Among 11 crystals that contain gallium, one with a volume per atom of 21.3 Å³, within 0.6 Å³, is sought. Calculations use PBEsol in VASP 6.6.1, one candidate per run. Mean atomic mass is already known for each candidate:

| candidate | structure | mean atomic mass (u) |
|---|---|---|
| GaN | P6_3/mmc | 41.87 |
| GaSn3 | Fm-3m | 106.46 |
| GaAs3N4 | P-43m | 43.81 |
| GaBAs2 | R3m | 57.59 |
| Ga2SbP3 | Cmmm | 59.02 |
| GaCuSe2 | P-4m2 | 72.80 |
| GaInAs2 | Ima2 | 83.60 |
| GaAlN2 | P3m1 | 31.18 |
| Ga8Sb5P3 | R3m | 78.72 |
| Ga8N7 | Cm | 43.72 |
| AlGa2P3 | P3m1 | 43.23 |

In earlier results for crystals that contain gallium, the mean atomic mass and the volume per atom mostly rise together. A candidate with a higher mean atomic mass is therefore expected to have a larger volume per atom.

The first candidate is Ga2SbP3, with a volume per atom of 20.2 Å³. GaCuSe2 follows, chosen for its higher mean atomic mass of 72.80 u. Result: 21.5 Å³. The target is met within the tolerance, and this crystal ends the search.